At which strain along [0001] under uniaxial stress does SrAg4SbAs (R3m) reach a volume per atom of 20.93 Å³, within 0.02 Å³? Runs with PET-OMAD-S in UPET 0.3.1 answer this. Runs are possible only at -2.4, -1.6, -0.8 and 0 %.

The starting run, at -0.8 %, yields 21.13 Å³. Current result: too high. Because stretching a crystal usually gives it more volume, -2.4 % is the setting to try next. The run gives 20.92 Å³. This is within tolerance of the target, so the search ends.